**Which strain along [010] under uniaxial stress gives the wanted volume per atom for Hf3SiO8 (Immm)**

At which strain along [010] under uniaxial stress does the volume per atom of Hf3SiO8 (Immm) equal 11.451 Å³, within 0.010 Å³? Calculations with PBE in CP2K settle it. Settings are fixed in advance. They are -1.6, -0.8, 0, +0.8 and +1.6 %, and runs are possible at these only.

First run: at 0 %, the value is 11.377 Å³.

The value so far is too low. It is known that stretching a crystal usually gives it more volume. The next setting is therefore +0.8 %. It gives 11.449 Å³. This lies within the tolerance. The search took two runs.